I searched for the biaxial strain in the (001) plane at which the volume per atom of Hf5NbC6 (C2/m) comes to 12.74 Å³, with a tolerance of 0.03 Å³, running PBE in VASP 6.6.1. I can only run the calculations at -1.2, 0, +1.2 and +2.4 %, so the answer has to come from one of those settings.

I started at 0 % and got 12.29 Å³.

The result so far is too low, and stretching a crystal usually gives it more volume. That points to +1.2 %, and the run there gave 12.51 Å³.

Fitting a straight line to the last two points puts the target near +2.5 %, so I ran the closest available setting, +2.4 %, and got 12.73 Å³.

That meets the target within the tolerance, after three runs.